Which of the crystals that contain selenium has the wanted density of states near the Fermi level

Calculations with vdW-DF3-opt2 in Quantum ESPRESSO 7.5 are used to search 8 crystals that contain selenium. The target is a density of states near the Fermi level of 0.499 states/eV per atom, with a tolerance of 0.010 states/eV per atom. One candidate is calculated at a time. We begin with known results. Earlier calculations provide the volume per atom of each candidate, as listed below.

| candidate | structure | volume per atom (Å³) |
|---|---|---|
| Pt2TeSe2S | P3m1 | 20.9 |
| ZrTiSe4 | P2/m | 23.2 |
| KNbSe3 | cubic perovskite | 26.2 |
| CuGeAsSe | R3m | 22.0 |
| Nb2PdSe2S4 | C2/m | 20.0 |
| Hf2TeSe2S | P3m1 | 25.2 |
| Sc2GeSe4 | R3m | 24.0 |
| Cd3Te2Se | P-3m1 | 26.0 |

Among crystals that contain selenium, a larger volume per atom mostly goes with a higher density of states near the Fermi level. We use this to guide the search.

We begin with ZrTiSe4. The result is 0.223 states/eV per atom. The result lies below the target. We therefore turn to a crystal with a larger volume per atom: KNbSe3, at 26.2 Å³. Its value is 0.498 states/eV per atom. With this result the target is met. The search ends here.